The search covers 8 crystals that contain indium. Target: a formation energy of -2.29 eV/atom, tolerance 0.08 eV/atom. Each candidate is calculated separately with LDA in CP2K. Mean nearest-neighbour distance for each candidate, from earlier calculations:

```
candidate          mean nearest-neighbour distance (Å)
In4Sb3As (Amm2)                                 2.7126
In2SbP (P-4m2)                                  2.6231
ScInGeTe4 (R3m)                                 2.8334
Al2GaInO6 (P-6m2)                               1.9651
In4Si3O12 (I-43d)                               1.7393
ScInN2 (I4_1/amd)                               2.2107
AlGaIn2Sb4 (R3m)                                2.6750
YAlIn2N4 (Ama2)                                 1.9947
```

Earlier results for crystals that contain indium show that a larger mean nearest-neighbour distance mostly goes with a higher formation energy. This guides the choice among crystals that contain indium. In4Sb3As is calculated first. Its formation energy is -0.12 eV/atom. The last value is too high. Moving to a smaller mean nearest-neighbour distance, the next candidate is In4Si3O12, with 1.7393 Å. It gives -2.24 eV/atom. This crystal meets the target of -2.29 eV/atom within tolerance. The search ends after two runs.